Searching crystals with the cubic perovskite structure for a given minimum direct gap

I searched 11 crystals with the cubic perovskite structure for a minimum direct gap of 1.4 eV, with a tolerance of 0.2 eV, calculating one candidate at a time with PBE in FLEUR. I took the crystal structures from an earlier relaxation with PBEsol and did not relax them again. These are the candidates and their mean atomic mass, which I already had.

```
candidate  mean atomic mass (u)
RbGeI3                    107.8
CsHgF3                     78.1
CsGeCl3                    62.4
CsCdF3                     60.5
LaAlO3                     42.8
CsSnF3                     61.7
GaBiO3                     65.3
LiZnF3                     25.9
LaGaO3                     51.3
CsSnI3                    126.5
CsCaH3                     35.2
```

Among crystals with the cubic perovskite structure, a higher mean atomic mass has mostly gone with a smaller minimum direct gap in earlier results. I relied on that when picking candidates.

I started with CsCaH3, which gives 3.1 eV. This is too high, so a crystal with a higher mean atomic mass is next: CsGeCl3, with 62.4 u. It gives 0.7 eV. A straight line through the last two results puts the target at a mean atomic mass of about 54.5 u. Of the candidates left, LaGaO3 comes nearest with 51.3 u, and it gives 3.7 eV. The straight line through the last two points hits the target around a mean atomic mass of 59.8 u. CsCdF3 is closest among the rest, with 60.5 u, and gives 4.6 eV. That result for CsCdF3 goes against the trend, so the mean atomic mass alone doesn't decide it. I continued from this point. With the value too high, the next candidate is CsSnF3, with a higher mean atomic mass (61.7 u). It yields 1.4 eV. This is the one, and the search ends here.